**Which share of Sb replaced by P gives AlSb (zinc blende) the wanted density**

Search over the share of Sb replaced by P for AlSb (zinc blende), target density 3.473 g/cm³, tolerance 0.090 g/cm³. Method r2SCAN, program VASP. Settings that can be run are limited to 0, 25, 50, 75 and 100 %.

Run 1, at 0 %, gives 4.179 g/cm³.
The starting setting was the end of the available range, and its value was too high. The search can move in one direction only. Next: 50 %, giving 3.478 g/cm³.
The target was 3.473 g/cm³, and this result is within tolerance. Done.